### Exercise: screening crystals that contain tungsten for a target density of states near the Fermi level

The task is to find, among 10 crystals that contain tungsten, a crystal with a density of states near the Fermi level of 1.178 states/eV per atom, within 0.040 states/eV per atom. The density of states near the Fermi level is computed for one candidate after another, using PBE in VASP. We already know the volume per atom for every candidate from earlier calculations. They are collected in the following table.

| candidate | structure | volume per atom (Å³) |
|---|---|---|
| TiW | Imma | 16.310 |
| WSiN2 | P3m1 | 10.575 |
| Ti2PtWSi4 | Pm | 15.076 |
| Au7W | Im-3m | 17.662 |
| WP | rock salt | 15.306 |
| NbW2MoC4 | Pmm2 | 10.762 |
| WP2 | Cmc2_1 | 14.905 |
| IrWO6 | P4/mmm | 13.794 |
| ZrW | Cmmm | 18.626 |
| Nb3W4Mo | Cmm2 | 16.756 |

We can use a trend found in earlier results for crystals that contain tungsten. In these crystals, the density of states near the Fermi level is mostly higher where the volume per atom is larger. That guides our choice.

The search begins with NbW2MoC4, which gives 0.373 states/eV per atom.

We are below the target. We therefore move to a larger volume per atom. The candidate WP has 15.306 Å³ and gives 1.048 states/eV per atom.

From the last two points, a straight line predicts a volume per atom of roughly 16.181 Å³. The nearest remaining crystal is TiW, with 16.310 Å³. It yields 1.181 states/eV per atom.

That is close enough to 1.178 states/eV per atom. This crystal is our answer.